### Crystals that contain magnesium screened for minimum direct gap

Among 13 crystals that contain magnesium, the target is a minimum direct gap of 1.81 eV to within 0.10 eV. Calculations use PBE+D3(BJ) in GPAW and treat one candidate at a time. Earlier calculations give the formation energy of each candidate, listed below.

| candidate | formation energy (eV/atom) |
|---|---|
| MgPbSeS (P-6m2) | -0.6926 |
| Mg2CdSn3O6 (P4mm) | -1.5074 |
| CaMg2I6 (C2/m) | -1.5753 |
| MgCdCl4 (C2/m) | -1.6047 |
| MgCd2SeS2 (P3m1) | -0.8959 |
| MgSnTeSe (R3m) | -0.3694 |
| MgHgS10 (C2/m) | -0.1309 |
| Mg2PI (R3m) | -0.6968 |
| Mg2Cd2TeSe3 (Cm) | -0.7993 |
| Mg2AsI (R3m) | -0.6626 |
| MgGeBr6 (R3) | -1.0895 |
| MgSn3O4 (P4mm) | -1.5628 |
| MgHgI4 (P2_1/m) | -0.9474 |

Within crystals that contain magnesium, earlier results link a higher formation energy to a smaller minimum direct gap in most cases. Candidates are chosen with this in mind. The first candidate is MgPbSeS, with a minimum direct gap of 1.64 eV. Since the value is below the target, the next candidate has a lower formation energy: Mg2Cd2TeSe3 at -0.7993 eV/atom, giving 1.16 eV. The result for Mg2Cd2TeSe3 moved away from the target, against the rule of thumb, so the formation energy is not all that counts. The search continues. To bring the value up, MgGeBr6 is chosen for its lower formation energy of -1.0895 eV/atom. It yields 1.47 eV. Linear estimate from the last two results: a formation energy of about -1.4078 eV/atom. Nearest remaining candidate: Mg2CdSn3O6 (-1.5074 eV/atom). Result: 0.82 eV. The result for Mg2CdSn3O6 departs from the expected trend, which shows that the formation energy is only a rough guide. The search proceeds. Since the value is below the target, the next candidate has a lower formation energy: MgCdCl4 at -1.6047 eV/atom, giving 4.11 eV. A straight line through the last two results puts the target at a formation energy of about -1.5367 eV/atom. Of the remaining crystals, MgSn3O4 comes nearest (-1.5628 eV/atom) and gives 1.83 eV. This value matches the target of 1.81 eV within the tolerance, so the search ends with this crystal.